Which crystal has a shear modulus of 13.5 GPa, within 2.0 GPa? There are 13 crystals of two elements to choose from. We calculate the shear modulus for one at a time, with MEAM in LAMMPS 22 Jul 2025.

Each candidate's volume per atom is known from earlier calculations and is shown in the table.

| candidate | volume per atom (Å³) |
|---|---|
| CoCu (P4/nmm) | 11.587 |
| LiMg3 (Fm-3m) | 22.033 |
| Ni3Pd2 (Immm) | 12.639 |
| Co2Ni (CdI2 type) | 11.002 |
| Co5Ni (P2/m) | 11.027 |
| Ni3Pd (C2/m) | 12.056 |
| Cu2Pd5 (C2/m) | 13.651 |
| FePd (WC type) | 13.653 |
| Co3Pd (C2/m) | 12.223 |
| V8Pt (I4/mmm) | 14.008 |
| CoPt (Pmma) | 13.516 |
| Co2Ni (I4/mmm) | 11.013 |
| CoNi (P4/mmm) | 11.014 |

Among crystals of two elements, a larger volume per atom mostly goes with a lower shear modulus. This is known from earlier results, and it guides our choice. Start with Co5Ni. Its shear modulus is 89.5 GPa. This is too high. So we pick a crystal with a larger volume per atom: LiMg3, with 22.033 Å³. It gives 14.1 GPa. This crystal is the one we were looking for.